Objective: identify which of 13 crystals that contain oxygen has a density of 10.0 g/cm³, within 0.2 g/cm³. The density is calculated with MS1 in VASP, one candidate at a time.

The mean atomic mass of each candidate is already known and is listed below.

| candidate | structure | mean atomic mass (u) |
|---|---|---|
| PbO2 | Pa-3 | 80 |
| Mg2TaO3 | P-3m1 | 46 |
| Si3GeN4O2 | P1 | 24 |
| SrZnO2 | Cmcm | 46 |
| Mg2VO3 | C2/m | 25 |
| ReO3 | ReO3 type | 59 |
| SnO2 | Pa-3 | 50 |
| RuO2 | rutile | 44 |
| Ba2SnO4 | I4/mmm | 65 |
| Si3GeO8 | Pmmm | 24 |
| GeO2 | Pa-3 | 35 |
| SiO2 | Pa-3 | 20 |
| HgO | rock salt | 108 |

Guide for crystals that contain oxygen: a higher mean atomic mass mostly means a higher density, according to earlier results.

Mg2VO3 is calculated first. Its density is 4.3 g/cm³.

Since the value falls short of the target, PbO2 is chosen next for its higher mean atomic mass of 80 u. Result: 10.0 g/cm³.

The target of 10.0 g/cm³ is met by this crystal, and the search stops here.